What we want is the biaxial strain in the (001) plane at which RbBr (CsCl type) has a minimum direct gap of 5.553 eV, give or take 0.020 eV. To find it, we run HSE06@PBE calculations in GPAW 26.7.0. Just so it's clear where the structures come from, they had been relaxed with LDA beforehand, not with the method used for these values. Our options for the calculation are -2, -1, 0, +1 and +2 %. Any answer has to be one of these.

First we try 0 %, which gives 5.816 eV. The result is too high. To find out which way to go, we need a second point, taken at +2 %, and it comes out at 5.558 eV. So we are within the tolerance of the target and can stop here.